This section records a search for the pressure that brings the lattice parameter a of Zr2Pb3O7 (I4/mmm) to 4.1254 Å, with a tolerance of 0.0050 Å. All runs use r2SCAN in the unnamed plane-wave code. Calculations are available only at the following settings: 0, 3, 6 and 12 GPa.

The search begins at 6 GPa, which gives 4.1043 Å. As the result to date is too low, and because pressure usually shortens the lattice parameters, the search moves to 0 GPa. This gives 4.1556 Å. A straight line through the last two runs reaches the target at about 3.5 GPa. The nearest available setting is 3 GPa, which gives 4.1288 Å. That is close enough to 4.1254 Å, and no further runs are made. In total three runs were needed.